# Adjustment of the strain along [111] under uniaxial stress to reach a chosen uniaxial stress for Si3SnC4 (P-43m)

Target: a uniaxial stress of 1.90 GPa for Si3SnC4 (P-43m), within 0.40 GPa. The setting varied is strain along [111] under uniaxial stress, and each run is carried out with PBEsol in GPAW. Only the settings -1, -0.5, +0.5 and +1 % are available for runs in this workflow.

The search begins with a run at -0.5 %. The result is -2.16 GPa.

At this point the result is too low. It is known that more stretching needs more tensile stress, so the search moves to +1 %, obtaining 4.24 GPa.

Drawing a straight line through the two most recent points suggests about +0.45 %. The closest setting that can be used is +0.5 %, yielding 2.13 GPa.

As this falls within the tolerance, the search is complete after three runs.